Search among crystals that contain tantalum for a target Young's modulus

The target is a Young's modulus of 220.3 GPa, within 10.0 GPa. The candidates are 13 crystals that contain tantalum. Each run uses PET-OMAD-S in UPET 0.3.1 on one candidate.

Previous calculations provide the volume per atom of all candidates. The table below lists them.

\begin{tabular}{lrr}
\hline
candidate & structure & volume per atom (Å³) \\
\hline
TaPt6SiGe & P-6 & 15.32 \\
TaMo & P4/nmm & 16.40 \\
TaPt2Si & Pmc2\_1 & 15.34 \\
Ta3NbV2N6 & P321 & 10.56 \\
ZrTaSiGe & Pmm2 & 17.14 \\
TaNbSiGe & Pmm2 & 16.14 \\
TaB2 & P6/mmm & 9.03 \\
TaNbW2C2N2 & Pm & 10.50 \\
SrTaO3 & cubic perovskite & 12.97 \\
TaCu2Ir & P4/mmm & 13.70 \\
TaGeSnC & P3m1 & 17.96 \\
TaP & WC type & 15.45 \\
Zr2TaB6 & R-3m & 9.66 \\
\hline
\end{tabular}

The choice of candidates is guided by earlier results. For crystals that contain tantalum, those with a larger volume per atom mostly have a lower Young's modulus.

The first run is for TaPt6SiGe. It gives 130.3 GPa. The target is higher than this. A smaller volume per atom is needed. TaCu2Ir, with 13.70 Å³, yields 192.2 GPa. A straight line through the last two results puts the target at a volume per atom of about 12.96 Å³. Among the remaining candidates, SrTaO3 comes nearest, at 12.97 Å³. It gives 195.9 GPa. The value is below the target. The next candidate should have a smaller volume per atom. Ta3NbV2N6 has 10.56 Å³, and it gives 420.6 GPa. This search found no crystal that meets the target of 220.3 GPa. After four runs, the expected volume per atom lies between 10.56 Å³ and 12.97 Å³. None of the candidates not yet tried has a value there. The closest result came from SrTaO3, at 195.9 GPa.